At which biaxial strain in the (001) plane does In2Au (antifluorite) have a density of 10.56 g/cm³? We accept a deviation of 0.01 g/cm³. The calculations use PBEsol+D3(BJ) in VASP. The available settings are -1, -0.5, 0, +0.5 and +1 %. No other values can be used.

Run 1 is at +1 %. We get 10.46 g/cm³. The value so far is too low. Since stretching a crystal usually lowers its density, we move to 0 %. It gives 10.56 g/cm³. That meets the target of 10.56 g/cm³. No more runs are needed.